Screening crystals that contain tin for a target band gap

Which of 13 crystals that contain tin has a band gap of 2.43 eV, within 0.20 eV? The band gap is calculated with HSE06 in the unnamed code, one candidate at a time. The geometries used here had been relaxed with r2SCAN. Each candidate is listed below with its mean atomic mass, which is already known.

```
candidate      structure  mean atomic mass (u)
Ni2PdSn4              P1                  99.8
GeSn3              I-42d                 107.2
SnC          zinc blende                  65.4
TiSnO3              P4mm                  42.9
Ba2TiSnO6          Fm-3m                  53.7
Ni3Sn4              C2/m                  93.0
Li2SnF6             P321                  27.4
ZnSnSb2            I-42d                 106.9
NiPd2Sn4              Cm                 106.6
TiPd2Sn          Heusler                  94.9
ZnSnP2             I-42d                  61.5
Ge2Sn3                Cm                 100.3
CuAg6Pd5Sn4         Fmm2                 107.4
```

Earlier results for crystals that contain tin show that a higher mean atomic mass mostly comes with a smaller band gap. This trend guides the choice of candidates.

Candidate 1 is TiPd2Sn, and the result is 0.00 eV. The result is too low. The next candidate, ZnSnP2, has a lower mean atomic mass (61.5 u) and gives 1.68 eV. From a straight line through the last two results, the target corresponds to a mean atomic mass of about 46.6 u. The nearest candidate left is TiSnO3, with 42.9 u. It gives 2.13 eV. Drawing a straight line through the two latest results gives a mean atomic mass of roughly 30.5 u. Among the candidates left, Li2SnF6 (27.4 u) is closest and gives 7.94 eV. The search ends without a match. From the results so far and the rule that guided the search, the wanted crystal should have a mean atomic mass between 27.4 u and 42.9 u, but none of the untried candidates lies in that interval. The closest result was that of TiSnO3, at 2.13 eV.